The target is a density of states near the Fermi level of 0.429 states/eV per atom, within 0.005 states/eV per atom, and the candidates are 11 films that contain silicon. Calculations with LDA in the unnamed plane-wave code are run for one candidate after another.

The following table gives the mean nearest-neighbour distance of the candidates, as obtained in earlier calculations.

| candidate | crystal structure | film | mean nearest-neighbour distance (Å) |
|---|---|---|---|
| NiSiAs(110) | half-Heusler | 5.9 Å | 2.33 |
| NiPdSi2(010) | P2_1/m | 10.1 Å | 2.27 |
| RuSi(110) | CsCl type | 10.2 Å | 2.46 |
| PdPtSi2(010) | Pmc2_1 | 17.8 Å | 2.39 |
| Si4Ge3C(010) | Cm | 7.3 Å | 2.11 |
| FeSi(110) | CsCl type | 13.5 Å | 2.31 |
| WMoSi4(010) | Cmmm | 11.7 Å | 2.53 |
| Ni4Si2GeSn(100) | – | 9 Å, Sn at the surface | 2.31 |
| Ti2Ta3NbSi6(100) | – | 10 Å, Nb at the surface | 2.54 |
| Ni2SiGe(100) | P2_1 | 13.6 Å | 2.31 |
| Si3Ge3Sn2C2(11-20) | R3m | 7.4 Å | 2.12 |

In earlier results for films that contain silicon, the density of states near the Fermi level mostly rises with the mean nearest-neighbour distance, so that a larger mean nearest-neighbour distance goes with a higher density of states near the Fermi level. The candidates are chosen accordingly.

The first candidate is Ni4Si2GeSn(100), with a calculated density of states near the Fermi level of 0.346 states/eV per atom. Because the value is too low, the search turns to PdPtSi2(010), which has a larger mean nearest-neighbour distance (2.39 Å). The calculation gives 0.427 states/eV per atom. This crystal is the one that was looked for, so the search ends here.